At what thickness of a film with (001) faces does ZrNi (Cmcm) reach a density of states near the Fermi level of 1.057 states/eV per atom, within 0.002 states/eV per atom? Calculations with PBEsol in Quantum ESPRESSO 7.5 can answer that, as follows. Runs can be set up at 4, 6, 8 and 10 Å, but not at any setting other than these.

The first run, at 6 Å, gives 1.054 states/eV per atom.

Too low so far. To see which way the value moves, a second run at 8 Å is needed, and it gives 0.914 states/eV per atom.

The last step went the wrong way, so the next run is at 4 Å, on the other side. It gives 1.058 states/eV per atom.

That counts as a match for the target, and the search is finished after three runs.